Target for BaZr2PbO6 (I4mm): a mean nearest-neighbour distance of 2.1921 Å, within 0.0020 Å. I change the biaxial strain in the (001) plane and calculate each setting with PBEsol in VASP 6.6.1. My runs have to be done at one of -1.6, -0.8, 0, +0.8 and +1.6 %.

Run 1 at -1.6 %: 2.1597 Å. Result is too low. From physics, stretching a crystal usually moves its atoms apart. Next I ran 0 %, and it gave 2.1802 Å. By a straight line through the last two results, the target lies at about +0.93 %. I ran the nearest setting, +0.8 %, and got 2.1889 Å. Closer, but not there yet. Going further in the same direction, +1.6 % gives 2.1969 Å. I have to stop without a match. The target of 2.1921 Å falls between the results for +0.8 % and +1.6 %, and no setting lies between those two. Neither result is close enough. +0.8 % comes nearest, at 2.1889 Å. Interpolating linearly, the target would be reached at about +1.12 %.